### A target Debye temperature among crystals of three elements

Using SevenNet 0.13.0 at the SevenNet-0 level, we looked for a crystal among 8 crystals of three elements whose Debye temperature is 465.1 K, within 10.0 K, one calculation at a time. Previous calculations provide the mean nearest-neighbour distance for every candidate, listed below.

| candidate | structure | mean nearest-neighbour distance (Å) |
|---|---|---|
| Sn4AsP3 | Pm-3m | 2.8183 |
| Cd5S4O | I-4m2 | 2.4814 |
| ZrHfN2 | P-6m2 | 2.2828 |
| Ga2InSb3 | Cm | 2.7275 |
| Ta2NbN3 | P-6 | 2.0932 |
| FeNi2Pt | Pmm2 | 2.5180 |
| La5YO9 | P3m1 | 2.4046 |
| TaNb3C4 | Pm-3m | 2.2495 |

Going by earlier results for crystals of three elements, candidates with a larger mean nearest-neighbour distance should mostly have a lower Debye temperature, so the choice is made on that basis. First up is FeNi2Pt: its Debye temperature comes out at 290.9 K. That is too low, so next is a crystal with a smaller mean nearest-neighbour distance: TaNb3C4, at 2.2495 Å. It gives 566.6 K. The last two results, taken on a straight line, point to a mean nearest-neighbour distance near 2.3483 Å. Next is La5YO9, closest at 2.4046 Å. It gives 258.4 K. A linear estimate from the last two points suggests a mean nearest-neighbour distance near 2.3006 Å. The closest remaining candidate is ZrHfN2, at 2.2828 Å, giving 465.7 K. That identifies the crystal sought, and no further candidates are needed.